In this example we had 11 crystals that contain bismuth and wanted to find one with a formation energy of -0.311 eV/atom, within 0.030 eV/atom. We calculated the formation energy with PBEsol in VASP 6.6.1, one candidate at a time. We already had the mean atomic mass of all candidates, as shown in the table below.

| candidate | structure | mean atomic mass (u) |
|---|---|---|
| MgSn2Bi2 | R-3m | 136 |
| InAu2BiO4 | P-3m1 | 98 |
| Ga3Bi2As | P3m1 | 117 |
| EuIn2Bi2 | P-3m1 | 160 |
| In2BiP | P3m1 | 117 |
| CaBi2O6 | Pmn2_1 | 62 |
| Ni4BiAs3 | Imm2 | 84 |
| NaBiSe2 | R-3m | 97 |
| CuBiSe2 | R3m | 108 |
| Cu3Bi | Pmmn | 100 |
| Al4GaBiAs4 | R3m | 69 |

Our choice was guided by earlier results for crystals that contain bismuth. In those, a higher mean atomic mass had mostly come with a higher formation energy. As the first candidate we took Ni4BiAs3. The result was -0.256 eV/atom. This was too high, so next we chose a crystal with a lower mean atomic mass: Al4GaBiAs4, whose mean atomic mass is 69 u. It gave -0.286 eV/atom. Its result fell within the tolerance of the target, and we ended the search after two runs.